Question: what strain along [100] under uniaxial stress gives SrTiO3 (I4/mcm) a band gap of 2.613 eV, within 0.006 eV? Runs at several settings with TASK in GPAW 26.7.0 answer it. These values rest on structures relaxed earlier with r2SCAN. Possible runs are restricted to the settings -1, 0, +1 and +2 %.

Starting at +1 %, the value comes out as 2.671 eV. The value is above the target. With a single point the direction is not yet known, so we try -1 % next and get 2.737 eV.

The linear estimate from the last two runs is about +2.8 %. The nearest setting that can be used is +2 %. It gives 2.613 eV. The result falls within the tolerance. No further runs are needed.